This search looks for the biaxial strain in the (0001) plane giving MgAl2C2 (P-3m1) a mean nearest-neighbour distance of 2.14 Å, with a tolerance of 0.01 Å. Each run is a PBEsol calculation in Quantum ESPRESSO. The set-up allows -1.2, 0, +1.2 and +2.4 % only, so any answer has to come from one of these.

We begin at +1.2 %, which gives 2.12 Å. Current result too low. Physically, stretching a crystal usually moves its atoms apart. That points towards +2.4 %, which returns 2.14 Å. Inside the tolerance, so no further runs are needed. Two runs in all.